## Finding the pressure that gives Co2PI (P-6m2) its wanted lattice parameter c

The task: find the pressure that gives Co2PI (P-6m2) a lattice parameter c of 6.2595 Å, within 0.0100 Å. We use SevenNet-0 in SevenNet. The available runs use 0, 5, 10 and 15 GPa, and nothing lies in between.

At 0 GPa, the first calculation yields 6.3372 Å.
At this point the value is too high. The next run uses 5 GPa, because pressure usually shortens the lattice parameters, and it gives 6.2565 Å.
The search ends here, since the result matches 6.2595 Å within the tolerance.
If we interpolate between the runs, we expect exactly 6.2595 Å at about 4.81 GPa.